Which biaxial strain in the (11-20) plane gives ZnCdTeSe (P3m1) a band gap of 0.55 eV, within 0.01 eV? Calculations with PBE in VASP 6.6.1 settle this. The workflow accepts only 0, +0.75, +1.5 and +2.25 % as settings, so the answer has to come from this list.

We begin with 0 %, which gives 0.62 eV. We begin at the edge of the range and get a value that is too high. This leaves one direction open, so we continue with +1.5 % and obtain 0.47 eV. From the last two runs, a linear estimate gives about +0.70 %. The nearest setting we can use is +0.75 %, and it gives 0.55 eV. With this result inside the tolerance, the search is complete.